Tuning the lattice parameter b of GaIn2As3 (Imm2) by share of In replaced by Al

For GaIn2As3 (Imm2), we look for the share of In replaced by Al that gives a lattice parameter b of 12.681 Å, accepting a deviation of 0.030 Å. The runs are done with CP2K at the PBE level. Keep in mind that calculations are possible at 0, 25, 50, 75 and 100 % and at no other settings.

We start at 75 % and obtain 12.361 Å. That is too low. With one run we cannot tell which way to go, so a second run is made at 50 %. It gives 12.529 Å. A straight line through the last two runs reaches the target at about 27 %. The nearest available setting is 25 %, which gives 12.693 Å. With this, the target of 12.681 Å is met within the tolerance, and the search stops.